The question was which of 10 crystals that contain ruthenium had a formation energy of -2.17 eV/atom, within 0.08 eV/atom. We calculated the formation energy one candidate at a time, with PBE in SIESTA 5.4.2.

Here is the volume per atom for each candidate, as known from earlier calculations.

| candidate | structure | volume per atom (Å³) |
|---|---|---|
| TiRuBi2O6 | Pmm2 | 13.15 |
| ScRu3C | Pm-3m | 13.60 |
| SrRuO3 | cubic perovskite | 12.48 |
| Co2NiRuSi8 | Cm | 13.68 |
| RuSi | CsCl type | 12.80 |
| NbCoRu2 | P4/mmm | 13.93 |
| Nb2RuWO8 | Cmm2 | 11.55 |
| Ta2CoRu | P4/mmm | 15.31 |
| Ca2RuO4 | I4/mmm | 12.84 |
| NiPd2RuSi8 | Cm | 15.43 |

For crystals that contain ruthenium, earlier results suggested that when the volume per atom was larger, the formation energy was mostly higher too. That steered the choice.

The search began with Ta2CoRu, at -0.21 eV/atom. With the result above the target, we chose SrRuO3, which had a smaller volume per atom at 12.48 Å³, and got -1.85 eV/atom. From the last two results, a straight line gave about 11.93 Å³ as the volume per atom to aim for. Among the remaining crystals Nb2RuWO8 was closest, at 11.55 Å³, and it gave -2.13 eV/atom. So this crystal was the one, and the search ended.